To find out which strain along [001] under uniaxial stress gives In2O3 (C2/m) a mean nearest-neighbour distance of 2.0831 Å, within 0.0005 Å, we carry out a series of PET-MAD-S 1.6+D3(BJ) calculations in UPET 0.3.1. Calculations are available only at the following settings: -1, -0.5, 0, +0.5 and +1 %.

Starting at +1 %, the result is 2.0862 Å. The value so far is too high. Since stretching a crystal usually moves its atoms apart, the next setting to try is 0 %, which gives 2.0816 Å. A linear estimate from the last two points puts the target near +0.33 %, so we run at +0.5 %, the closest setting, and obtain 2.0839 Å. Between 0 % and +0.5 % the result passes through 2.0831 Å, but no available setting lies close enough to it. The best we can offer is +0.5 %, which gives 2.0839 Å. If the results change linearly between the two settings, the target would be met at about +0.33 %.

It is useful to see these runs side by side, so the table below repeats each of them in the order in which it was made.

```
strain (%)  mean nearest-neighbour distance (Å)
1                                        2.0862
0                                        2.0816
0.5                                      2.0839
```